To locate the share of In replaced by Ga that brings the volume per atom of AlIn2As3 (Pm) to 24.667 Å³ (tolerance 0.200 Å³), we carried out a series of PBEsol calculations with GPAW 26.7.0. Calculations are available only at the following settings: 0, 25, 50, 75 and 100 %.

We began at 100 %, which yields 23.003 Å³. The first run used the extreme setting and returned a value that was too low. This left settings on a single side of it, of which 75 % was tried next. The result was 23.784 Å³. A linear estimate from the last two results places the target near 47 %. At the closest available setting, 50 %, we obtain 24.555 Å³. The result is within the tolerance, so no further runs were required.